Calculations with rev-vdW-DF2 in VASP show at which biaxial strain in the (001) plane the in-plane stress of GeSn3Se4 (Pm) comes to 0.41 GPa, within 0.09 GPa. The available settings are -1, -0.5, +0.5 and +1 %. No others can be used.

First, a run at -1 %. It gives -0.90 GPa. The current result is too low. Because more stretching needs more tensile stress, the search turned to +0.5 %, which gave 0.41 GPa. The value falls within the tolerance. The search took two runs in all.